Calculations with GFN1-xTB, run in tblite, are used to find the biaxial strain in the (0001) plane that brings the volume per atom of BN (P-6m2) to 9.519 Å³, allowing 0.040 Å³ either way. Any answer has to come from a short list, since runs are available at 0, +1.5, +3 and +4.5 % and nowhere in between.

The first run, at 0 %, gives 9.260 Å³.

At this point the value is too low. It is well established that stretching a crystal usually gives it more volume, so +1.5 % is the sensible next step. It gives 9.506 Å³.

That is within the tolerance, so the search stops here.